Let's find the strain along [001] under uniaxial stress at which the density of Ga3As2P (Cm) hits 4.605 g/cm³, within 0.004 g/cm³. We use tblite with GFN1-xTB for each run. The list of possible settings is short: -2.4, -1.2, 0, +1.2 and +2.4 %. Nothing outside that list can be run.

At +2.4 %, our first calculation comes out at 4.559 g/cm³. The result is too low. It helps to recall that stretching a crystal usually lowers its density. Following that, we try 0 %, which gives 4.604 g/cm³. Close enough, so no further runs are needed.